Out of 11 films that contain tellurium, the aim was to find one with an ionisation energy of 5.6 eV, allowing 0.1 eV. Candidates were calculated one after another with PBE+D3(BJ) in Quantum ESPRESSO. The calculations started from structures that had been relaxed with PBE. The table below lists the band gap of each candidate, taken from earlier calculations.

| candidate | crystal structure | film | band gap (eV) |
|---|---|---|---|
| Na2Ag4Te3(110) | – | 8 Å, Ag at the surface | 0.3 |
| Mg3Te2Se(10-10) | – | 12 Å, Se at the surface | 2.4 |
| MgTe(10-10) | – | 12 Å, Te at the surface | 2.4 |
| CdTe(11-20) | wurtzite | 9.3 Å | 1.6 |
| Zn3TeSe2(10-10) | – | 10 Å, Te at the surface | 1.1 |
| Na2Li4Te3(110) | – | 8 Å, Li at the surface | 2.1 |
| Hg3TeSeS(11-20) | P3m1 | 8.9 Å | 0.7 |
| Mg2Zn8Te5S5(11-20) | – | 8 Å, Te at the surface | 2.3 |
| ZnCdHgTe3(010) | Imm2 | 11.4 Å | 0.9 |
| Mg3Te2S(10-10) | – | 12 Å, S at the surface | 2.3 |
| Na2Te(110) | – | 8 Å, Na at the surface | 1.8 |

Earlier data on films that contain tellurium showed a larger band gap mostly paired with a higher ionisation energy. The next candidate was chosen with this in mind. We began with Zn3TeSe2(10-10) and obtained 4.9 eV. The last value fell short of the target, so Mg3Te2Se(10-10), with its larger band gap of 2.4 eV, was calculated next, giving 5.8 eV. According to a straight line through the two latest points, the target corresponded to a band gap near 2.1 eV. We chose Na2Li4Te3(110), whose band gap of 2.1 eV came closest, and obtained 5.0 eV. The value lay below the target, so the search moved to a larger band gap. For Mg2Zn8Te5S5(11-20), with 2.3 eV, the calculation gave 5.6 eV. This crystal met the target within the tolerance, and the search ended after four runs.